At which biaxial strain in the (110) plane does the phonon-limited electron mobility at 300 K normal to the strained plane of SiO2 (rutile) come to 284.93 cm²/(V s), within 3.00 cm²/(V s)? Calculations with PBEsol in Quantum ESPRESSO 7.5 answer this. For the mobility, the bands were fitted to HSE06 in VASP, and the electron–phonon couplings come from a GGA in Quantum ESPRESSO. Runs are available only at the following settings: 0, +1, +2 and +3 %.

A first run at 0 % yields 339.98 cm²/(V s). A first run at the edge of the range gave too high a value. There is nothing further out to try, so the search moves inward to +1 %, which yields 336.15 cm²/(V s). The direction was right, but the step was too small. At +2 %, further along, the result is 316.53 cm²/(V s). The last two runs, joined by a straight line, give an estimate of about +3.6 %. The next run therefore goes to +3 %, the nearest available setting, giving 285.32 cm²/(V s). That is within the tolerance of the target, so the search ends after four runs in total.